### Ge3SnSe3S (Pm): reaching a target volume per atom by varying the strain along [001] under uniaxial stress

Question: at which strain along [001] under uniaxial stress does the volume per atom of Ge3SnSe3S (Pm) reach 24.15 Å³, within 0.05 Å³? Calculations with rev-vdW-DF2 in VASP answer it. Runs are available only at -1.5, 0, +1.5 and +3 %.

At 0 %, the first run gives 23.77 Å³.

The value is too low, and stretching a crystal usually gives it more volume. So +3 % comes next. It gives 24.26 Å³.

The results at 0 % and +3 % bracket the target. The next run is at +1.5 %, which lies between. Result: 24.00 Å³.

Neither +1.5 % nor +3 % gives a result within the tolerance, though 24.15 Å³ lies between the two. The best available is +3 %, which gives 24.26 Å³. Interpolating linearly gives about +2.4 % for the target.